The number of layers at which the minimum direct gap of SnSe2 (CdI2 type) reaches 1.211 eV, within 0.008 eV, was sought by calculations at the r2SCAN+rVV10 level with VASP. Prior to these calculations, the structures were relaxed with PBE+D3(BJ). The accessible settings are restricted to 1, 2, 3 and 5 layers, and no runs are possible at any other value.

At 3 layers, a value of 1.196 eV was obtained in the first run. The first value lies below the target. To establish which way to proceed, a second run was carried out at 1 layer. The result was 1.397 eV. With the target lying between the results for 1 layer and 3 layers, the next calculation was performed at 2 layers, which gave 1.215 eV. The target of 1.211 eV is thus met within the tolerance, and the search is ended after three runs.

The complete sequence of runs is given in the following table.

| layers | minimum direct gap (eV) |
|---|---|
| 3 | 1.196 |
| 1 | 1.397 |
| 2 | 1.215 |